# The strain along [100] under uniaxial stress that gives SiGeN2O (Cc) a chosen transverse strain

Runs with PET-MAD-S 1.6+D3(BJ) in UPET 0.3.1 determine the strain along [100] under uniaxial stress at which SiGeN2O (Cc) has a transverse strain of -0.318 %, within 0.030 %. Only the settings -2, -1, +1 and +2 % are available for this search.

Starting at -1 %, the calculation gives 0.137 %. So far the result is too high, and a crystal that is stretched in one direction usually shrinks across it. The next run therefore uses +1 % and yields -0.153 %.

By a linear estimate from the last two runs, the target lies at about +2.1 %. At the nearest setting, +2 %, the result is -0.327 %. This meets the target of -0.318 % within the tolerance, so no further run follows.

For reference, the table lists each run in the order in which it was performed.

| strain (%) | transverse strain (%) |
|---|---|
| -1 | 0.137 |
| 1 | -0.153 |
| 2 | -0.327 |